A crystal with a given longitudinal speed of sound among crystals that contain cadmium

Among 13 crystals that contain cadmium, one with a longitudinal speed of sound of 4.603 km/s (tolerance 0.050 km/s) is sought. Each candidate is calculated in turn with Stillinger-Weber in LAMMPS.

The table lists the mean nearest-neighbour distance of every candidate, as known from earlier calculations.

```
candidate	structure	mean nearest-neighbour distance (Å)
Cd5Se4S	Imm2	2.5836
Cd5HgSeS5	Cm	2.5334
Cd3HgTe3S	Pm	2.6697
Zn2CdHg3Se6	P3m1	2.5341
Cd4HgSe4S	R3m	2.5910
Zn5CdTe3Se3	Cm	2.5203
Cd6Te3SeS2	P31m	2.6152
ZnCd2HgS4	P3m1	2.4524
ZnCd7Te4Se2S2	Pm	2.6042
Zn2CdTe3	Cm	2.6636
ZnCd4Se2S3	Imm2	2.4836
Zn2Cd2TeSeS2	P-42_1m	2.4920
Zn3CdHgS5	R3m	2.3815
```

For crystals that contain cadmium, earlier results link a larger mean nearest-neighbour distance mostly to a lower longitudinal speed of sound. The next candidate is picked accordingly. The first run, for ZnCd7Te4Se2S2, gives 3.894 km/s. The result is too low. ZnCd4Se2S3, with the smaller mean nearest-neighbour distance of 2.4836 Å, follows and gives 4.575 km/s. This matches 4.603 km/s within the tolerance, so this crystal is the one looked for.